Problem: find the biaxial strain in the (110) plane for which the maximum zone-centre phonon frequency without LO shift of MgO (rock salt) is 395.3 cm⁻¹, within 2.0 cm⁻¹. Method: calculations with rigid-ion Morse, carried out in LAMMPS 22 Jul 2025. Keep in mind that the crystal can be computed at -0.8, 0, +0.8 and +1.6 % only.

At 0 %, the first calculation gives 368.3 cm⁻¹. This is too low, and a single run does not show which way to go, so a second run is made at +0.8 %. It gives 365.8 cm⁻¹.

The direction was wrong, so we go to the other side and run at -0.8 %. The result is 395.0 cm⁻¹. That result is close enough to 395.3 cm⁻¹, and the search stops after three runs.